## Finding the biaxial strain in the (010) plane that gives CaZn2CdO4 (Amm2) the wanted mean nearest-neighbour distance

Which biaxial strain in the (010) plane gives CaZn2CdO4 (Amm2) a mean nearest-neighbour distance of 2.029 Å, within 0.002 Å? Calculations with PBEsol in VASP settle this. The workflow accepts only -1.5, 0, +1.5 and +3 % as settings, so the answer has to come from this list.

Starting at −1.5 %, we obtain 2.018 Å. With the value too low, we turn to +1.5 %, because stretching a crystal usually moves its atoms apart. This run gives 2.038 Å.

A straight line through the last two points meets the target at roughly +0.2 %. At 0 %, the nearest setting, we get 2.028 Å. This lies within the tolerance, so the search stops here after three runs.